Finding the biaxial strain in the (001) plane at which Hf2TiS6 (C2/m) has the wanted strain normal to the plane

The question for Hf2TiS6 (C2/m) is at which biaxial strain in the (001) plane its strain normal to the plane reaches -0.600 %, within 0.090 %. We answer it with r2SCAN+D3(BJ) calculations in VASP 6.6.1. Only the settings -2, -1, +1 and +2 % are available for runs.

Our first calculation was done at +1 %. It gives -0.429 %.

Our current value was too high. Physics helps here: a crystal that is stretched in a plane usually gets thinner across it. That fixes the side of the next setting, +2 %, and the run there gave -0.895 %. We stopped here with no setting inside the tolerance. The results for +1 % and +2 %, two neighbouring settings, lie on either side of -0.600 %. The closest is +1 % with -0.429 %, and a straight line between the two points reaches the target near +1.4 %.